# Finding one of the crystals that contain molybdenum with the wanted volume per atom

The question for this part of the work was which of 12 crystals that contain molybdenum reaches a volume per atom of 19.3 Å³, within 0.2 Å³. We answered it with PET-OMat-S+D3(BJ) calculations in UPET, one candidate after another.

For each candidate we already had the mean atomic mass, as shown in the following table.

```
candidate,mean atomic mass (u)
W3MoSe8 (P-6m2),106.6
TaMo2SbO11 (R3m),44.7
MoTe4Br (P-1),114.4
Mo2TeSe3 (Cm),92.7
W2Mo2Te3Se5 (P3m1),111.4
W3MoS8 (Imm2),75.3
MoSeS (P-3m1),69.0
WMoSe3S (Pmn2_1),91.5
MoTeSe (Cm),100.8
W3MoSe4S4 (Pm),91.0
Mo2SeS3 (Pmm2),61.2
Mo2Se3S (P3m1),76.8
```

Within crystals that contain molybdenum, earlier results show the mean atomic mass and the volume per atom rising together for the most part, with a higher mean atomic mass mostly meaning a larger volume per atom, and this informed the order of the search. Our starting point was MoTe4Br, for which the calculation gave 28.8 Å³. That was higher than wanted, so the search continued with TaMo2SbO11, which has a lower mean atomic mass at 44.7 u. Its result was 15.6 Å³. Following a straight line through the previous two results, we looked for a mean atomic mass near 64.2 u. The best match left was Mo2SeS3, with 61.2 u, and it gave 18.0 Å³. A straight line through the last two results puts the target at a mean atomic mass of about 70.1 u. Of the remaining candidates, MoSeS comes nearest with 69.0 u, and it gave 18.6 Å³. The last two results, joined by a straight line, suggest a mean atomic mass of about 78.1 u. The nearest remaining candidate is Mo2Se3S (76.8 u), for which we found 19.1 Å³. This is the crystal that was sought, so the search ended here after five runs.